Among 12 crystals that contain titanium, we seek one with a density of states near the Fermi level of 0.38 states/eV per atom (within 0.03 states/eV per atom). Candidates are calculated singly, with revPBE in SIESTA, until one meets this. The calculations use structures that had previously been relaxed with r2SCAN. For each candidate we already know the mean atomic mass, as listed below.

```
candidate	structure	mean atomic mass (u)
TiSi	Pnma	38.0
Ti2V2Si3Ge	Pm	44.3
ZrTiW2N4	I-4m2	70.3
HfTi3	P6_3/mmc	80.5
ZrHf2TiSi4	Pm	76.1
Zr3Ti2N5	C2/m	43.9
TiWGe	P-62m	101.4
ZrTiNb2N4	I-4m2	47.6
BaTiGe	P4/nmm	85.9
ZrTi3Si2Ge2	Pm	54.5
ZrTi4N5	I4/m	35.3
TiPtSi2	Pmma	74.8
```

Since earlier results for crystals that contain titanium show the density of states near the Fermi level mostly to be higher when the mean atomic mass is higher, the candidates are chosen with this in mind.

First, TiPtSi2 is calculated, giving 0.52 states/eV per atom. The result is above the target. We therefore move to a lower mean atomic mass and take ZrTiW2N4 (70.3 u), which gives 0.54 states/eV per atom. Contrary to the rule of thumb, ZrTiW2N4 takes us further from the target. Clearly mean atomic mass is not the only factor, and we continue. As the result lies above the target, the next choice is ZrTi3Si2Ge2, with a lower mean atomic mass of 54.5 u. It gives 0.39 states/eV per atom. The result fits the target, so this is the crystal in question. In all, three runs were made.